The aim is to find the pressure at which the lattice parameter a of CdNiO4 (Imma) reaches 5.088 Å, within 0.002 Å. Calculations with LDA in CP2K are used. Runs can be made at 0, 3, 6 and 9 GPa and at no other settings.

At 0 GPa, the first run yields 5.127 Å.

The current value is too high, and pressure usually shortens the lattice parameters. The search therefore moves to 6 GPa, which yields 5.089 Å. This is within tolerance of the target, 5.088 Å, and the search ends after two runs.